## Determination of the biaxial strain in the (100) plane that yields a prescribed band gap in AlGa2InO6 (Cm)

For AlGa2InO6 (Cm), the biaxial strain in the (100) plane giving a band gap of 4.40 eV within 0.01 eV is searched for, using PBE0@PBE as implemented in GPAW. The geometries used here had been obtained beforehand by relaxation with PBE. The settings considered here are restricted to 0, +0.5, +1 and +1.5 %.

At 0 %, a value of 4.54 eV is obtained. The first calculation used the setting at one end of the range and gave a value above the target. The search was accordingly restricted to the remaining side, where +1 % yielded 4.45 eV.

A linear estimate from the last two runs places the target near +1.56 %. The closest setting available is +1.5 %, and it yields 4.40 eV. The result is therefore sufficiently close to the target of 4.40 eV, and no further runs were needed.